Target: a band gap of 1.79 eV for AlP (wurtzite), within 0.01 eV. Variable: biaxial strain in the (0001) plane. Method: PBEsol in VASP. Only the settings -1, 0, +1 and +2 % are accessible to the calculations.

The first run, at 0 %, gives 1.83 eV. Too high. A second run at -1 % is needed to see which way the value moves. It gives 1.84 eV. Wrong direction. The next setting, +1 %, lies on the opposite side and yields 1.79 eV. This is within the tolerance of the target, and the search stops after three runs.